## A search for a wanted ionisation energy among single layers

The question is which of 13 single layers has an ionisation energy of 7.0 eV, within 0.1 eV. The ionisation energy is calculated for one candidate at a time, with PW91 in VASP. The table below gives the band gap for each candidate. These values come from earlier calculations.

| candidate | band gap (eV) |
|---|---|
| GaInSe2 | 1.49 |
| GaInTe2 | 1.32 |
| PbCl2 | 3.04 |
| AuI | 2.16 |
| GaInS2 | 1.87 |
| HfO2 | 4.89 |
| MoTe2 | 1.06 |
| SnTeSe | 0.00 |
| GeSn3O4 | 2.64 |
| PbBrCl | 2.86 |
| HfSe2 | 0.64 |
| AuBr | 2.10 |
| PbBr2 | 2.72 |

Among single layers, a larger band gap mostly goes with a higher ionisation energy. Earlier results show this. We use it to choose the next candidate.

We start with AuI. The calculation gives 5.1 eV.

This is below the target. A larger band gap should help. HfO2 has a band gap of 4.89 eV, and its result is 7.9 eV.

This result is too high. A crystal with a smaller band gap is tried next. That is PbCl2, with a band gap of 3.04 eV. It gives 7.4 eV.

The result is too high. The search moves to a smaller band gap. The next candidate is GeSn3O4, at 2.64 eV. It yields 5.4 eV.

By a straight line through the last two results, the target lies near a band gap of 2.96 eV. We take PbBrCl, whose band gap of 2.86 eV is closest among those left. It gives 7.2 eV.

The value is too high. We therefore choose a crystal with a smaller band gap. That crystal is PbBr2, with 2.72 eV. It gives 7.0 eV.

The value meets the target of 7.0 eV. The search ends with this crystal.